The target is a mean nearest-neighbour distance of 2.678 Å, within 0.020 Å, among 15 crystals of space group Cm. The mean nearest-neighbour distance is obtained for one candidate at a time from PBE+D3(BJ) calculations in GPAW 26.7.0.

Prior to the search, the mean atomic mass of each candidate is known. These values are given below.

| candidate | mean atomic mass (u) |
|---|---|
| TaWTe4 | 146 |
| Sn3Se2S4 | 71 |
| ScBi2SbTe3S3 | 106 |
| BiSbS3 | 85 |
| MoTeS | 85 |
| Ga5In3Se8 | 83 |
| In3Sb3Te4SeS4 | 95 |
| Zr2HfTeSe5 | 98 |
| HfSnSeS3 | 79 |
| Ta2WS6 | 82 |
| W3Se2S4 | 93 |
| Al2SeS | 41 |
| AlInS3 | 48 |
| Y2C2IBr | 68 |
| Ge2AsP | 63 |

Among crystals of space group Cm, a higher mean atomic mass has mostly gone with a larger mean nearest-neighbour distance in earlier results, and the search makes use of this.

The search begins with Sn3Se2S4, which gives 2.610 Å.

Since the value is too low, a candidate with a higher mean atomic mass follows, namely Ta2WS6 with 82 u. The calculation gives 2.428 Å.

The result for Ta2WS6 moved away from the target, contrary to the rule of thumb, so the mean atomic mass is evidently not the only factor. The search continues. As the value falls short of the target, the next candidate is chosen with a higher mean atomic mass. This is ScBi2SbTe3S3 (106 u), which yields 2.752 Å.

A straight line through the last two results puts the target at a mean atomic mass of about 101 u. Zr2HfTeSe5 comes nearest among those left, at 98 u. It gives 2.687 Å.

The search is complete, since this crystal meets the target, 2.678 Å.